## Dependence of the minimum direct gap of InAs (wurtzite) on biaxial strain in the (0001) plane

Calculations with HSE06 in PySCF are used to find the biaxial strain in the (0001) plane at which InAs (wurtzite) has a minimum direct gap of 0.273 eV, within 0.003 eV. The geometries used here were obtained from an earlier relaxation with PBEsol. Only the settings -2, -1, 0 and +1 % are available for runs.

The first run, at 0 %, gives 0.245 eV. This is too low, and one run does not show which way to go, so a second run is made at −1 %. It gives 0.273 eV. The target of 0.273 eV is thereby met within the tolerance. No further runs are needed.